Calculations with PBEsol in the unnamed code are run on 11 crystals of four elements, one after the other, until one has a density of 5.902 g/cm³ within 0.200 g/cm³. The table below gives the known mean atomic mass for each candidate.

```
candidate            mean atomic mass (u)
ZrHf2TiO8 (Pm)                         52
BaSrZr2O6 (Pmm2)                       50
Mn2ZnCoGe2 (P-6m2)                     63
Cd2Pb2TeS3 (R3m)                      108
TaWMo2As4 (Pmm2)                      107
VPb2SbO6 (P4/mmm)                      68
HfGe2SnO6 (P4/mmm)                     54
Li2Cd2Pd3Pt9 (Fmm2)                   145
NaMgAlSe3 (C2/c)                       52
ZrHf2Pb3O9 (Pmm2)                      81
SnPbTeSe (P4/mmm)                     133
```

In earlier results for crystals of four elements, mean atomic mass and density mostly rise together. We pick candidates with this in mind.

VPb2SbO6 is calculated first. The density is 8.930 g/cm³.

To bring the value down, a crystal with a lower mean atomic mass is chosen. This is BaSrZr2O6 (50 u), which gives 5.814 g/cm³.

This crystal matches the target. No further candidates are needed.